# Looking through crystals of three elements for the right band gap

The question was which of 15 crystals of three elements has a band gap of 6.93 eV, within 0.20 eV. I calculated the band gap one candidate at a time with PBE0 in the unnamed code. These calculations start from structures that had already been relaxed with rVV10.

Below is the mean atomic mass of each candidate, which was known beforehand.

| candidate | mean atomic mass (u) |
|---|---|
| Sc4GeTe7 (P-3m1) | 95.5 |
| SiPbP2 (R3m) | 74.3 |
| GeSnF4 (P2_1) | 44.6 |
| MoSnS4 (P-6m2) | 57.1 |
| MnH2O2 (C2/m) | 17.8 |
| MgH2O2 (P-3m1) | 11.7 |
| WMo3O12 (Pm) | 41.5 |
| TiGaCl6 (R3) | 41.3 |
| CdNiCl4 (C2/m) | 52.2 |
| MoTeSe (P6_3mc) | 100.8 |
| WMoTe4 (C2/m) | 131.7 |
| CoH2O2 (C2/m) | 18.6 |
| GePbF4 (P2_1) | 59.3 |
| TiFeCl6 (R3) | 39.6 |
| NiH2O2 (C2/m) | 18.5 |

The guide here was a trend from earlier results for crystals of three elements, in which a higher mean atomic mass mostly comes with a smaller band gap. Starting with GeSnF4, I got a band gap of 5.51 eV. The value was below the target. Going to a lower mean atomic mass meant MnH2O2, at 17.8 u, which gave 3.89 eV. That moved away from the target. So for MnH2O2 the mean atomic mass alone doesn't decide it. With the result too low, MgH2O2 came next because of its lower mean atomic mass (11.7 u). It gave 6.92 eV. Since this is within the tolerance, this crystal is the answer, found after three runs.